For TiSiC2 (P3m1), we look for the strain along [0001] under uniaxial stress that gives a volume per atom of 11.857 Å³ within 0.005 Å³, using PBE calculations in SIESTA. We restrict the calculations to the settings -1, -0.5, 0, +0.5 and +1 %, since the setup admits no others.

We begin with a run at 0 %. It gives 11.911 Å³. The current value is too high. Since stretching a crystal usually gives it more volume, the search moves to −1 %, which gives 11.857 Å³. The result meets the target of 11.857 Å³ within the tolerance, so the search stops here.